# Target ionisation energy among films with (11-20) faces

Using r2SCAN in VASP, I calculate the ionisation energy of 10 films with (11-20) faces one at a time until one gives 5.79 eV within 0.05 eV.

The band gap of each candidate is known from earlier calculations and is listed below.

<table>
<tr><th>candidate</th><th>crystal structure</th><th>film</th><th>band gap (eV)</th></tr>
<tr><td>AlP(11-20)</td><td>wurtzite</td><td>11.6 Å</td><td>2.23</td></tr>
<tr><td>ZnCdO2(11-20)</td><td>P3m1</td><td>5.1 Å</td><td>1.40</td></tr>
<tr><td>Ca2PI(11-20)</td><td>R-3m</td><td>8.6 Å</td><td>1.89</td></tr>
<tr><td>Hg2SeS(11-20)</td><td>P3m1</td><td>10.6 Å</td><td>0.81</td></tr>
<tr><td>YTeCl(11-20)</td><td>P6_3mc</td><td>8.5 Å</td><td>2.16</td></tr>
<tr><td>Al2PN(11-20)</td><td>R3m</td><td>5.2 Å</td><td>1.23</td></tr>
<tr><td>AlIn2Sb3(11-20)</td><td>P3m1</td><td>9.1 Å</td><td>1.07</td></tr>
<tr><td>Ga3In2SbAs4(11-20)</td><td>R3m</td><td>4.2 Å</td><td>1.71</td></tr>
<tr><td>MgTe(11-20)</td><td>wurtzite</td><td>11.5 Å</td><td>3.31</td></tr>
<tr><td>RbSbF6(11-20)</td><td>R-3</td><td>7.7 Å</td><td>6.29</td></tr>
</table>

Among films with (11-20) faces, those with a larger band gap have mostly shown a higher ionisation energy in earlier results. I relied on this when selecting candidates.

AlP(11-20) comes first, and its ionisation energy is 6.02 eV. Too high, so next comes Ca2PI(11-20) with a smaller band gap of 1.89 eV, giving 3.94 eV. A linear estimate from the last two results points to a band gap near 2.19 eV. The closest remaining candidate is YTeCl(11-20), at 2.16 eV, which gives 5.56 eV. I am ending the search without a match. From the results so far and the rule that guided the search, the crystal I want should have a band gap between 2.16 eV and 2.23 eV, but none of the untried candidates falls in that range. The closest result was that of AlP(11-20), at 6.02 eV.